Finding the biaxial strain in the (0001) plane that gives GaSe (R3m) a chosen mean nearest-neighbour distance

Our question: at what biaxial strain in the (0001) plane does the mean nearest-neighbour distance of GaSe (R3m) reach 2.459 Å, within 0.001 Å? We answer it with PBE+D3 calculations in GPAW. Our choice is limited to -2, -1, 0, +1 and +2 %. Any other setting is outside what we can compute.

Run one, at 0 %, gives 2.471 Å.

So far the value is too high. Since stretching a crystal usually moves its atoms apart, the search moves to -2 %. That run gives 2.459 Å.

That meets the tolerance. No further runs are needed.